Calculations with r2SCAN in the unnamed plane-wave code are made one candidate at a time to find which of 15 crystals of space group R-3 has a Debye temperature of 193.0 K, within 20.0 K. The volume per atom of each candidate is known from earlier calculations and is listed below.

```
candidate	volume per atom (Å³)
MnCoF6	11.82
TiNiO3	10.00
Al6Ru	14.84
Si	18.18
CoPtF6	12.26
GaIn3O6	12.39
CoPtBr6	25.25
Pd3PtSe8	20.18
Al3GaO6	9.26
PdPt3Se8	19.78
HfNiO3	11.23
PdSnH6	11.41
Ca2ScBiO6	13.17
CoPtCl6	20.93
PdPt3Te8	24.55
```

Among crystals of space group R-3, those with a larger volume per atom have mostly had a lower Debye temperature in earlier results, and the search uses this as a guide. The first candidate is Si, with a calculated Debye temperature of 655.6 K. The result is too high. The next candidate, CoPtBr6, has a larger volume per atom (25.25 Å³) and gives 208.2 K. This lies inside the tolerance, which identifies this crystal as the one sought.